Search over biaxial strain in the (0001) plane for a target in-plane stress of ZrTiPb2O6 (R3m)

The aim is to find the biaxial strain in the (0001) plane at which ZrTiPb2O6 (R3m) has an in-plane stress of −2.812 GPa to within 0.300 GPa. Each run is a MACE-MPA-0+D3(BJ) calculation in MACE. The accessible settings are limited to -1, -0.5, +0.5 and +1 %.

The first run, at +1 %, gives 2.696 GPa. Because more stretching needs more tensile stress, a value that is too high points to +0.5 % as the next setting. That run gives 1.361 GPa. A straight line through the last two results puts the target near −1.06 %. We run the nearest available setting, −1 %, and get −2.803 GPa. This is within the tolerance, so the search ends after three runs.